The aim is to find the pressure at which the density of H9C14NO (P2_1/c) reaches 1.71 g/cm³, within 0.02 g/cm³. This is determined by calculations with r2SCAN+D3(BJ) in the unnamed code. Calculations are available only at 0, 1.5, 3, 4.5 and 6 GPa.

Starting at 0 GPa gave 1.50 g/cm³.

As the result is too low and pressure raises the density, the search was moved accordingly. With 3 GPa, 1.71 g/cm³ was obtained.

The required value of 1.71 g/cm³ is reproduced within the tolerance. No further settings were tried.